The strain along [11-20] under uniaxial stress is adjusted until the volume per atom of MnO (R-3m) lies within 0.010 Å³ of 11.048 Å³. Each run uses rigid-ion Morse as implemented in LAMMPS. Each calculation must use one of the settings -2, -1, +1 and +2 %. Settings outside this list are not available.

The initial setting is +1 %. It gives 10.995 Å³.

The value obtained so far was too low. It is known that stretching a crystal usually gives it more volume. The next run therefore used +2 %, on the side this points to. It gave 11.049 Å³.

This value is within the tolerance. The search ends after two runs.

Between the runs, the value 11.048 Å³ is crossed at about +1.98 %, according to interpolation.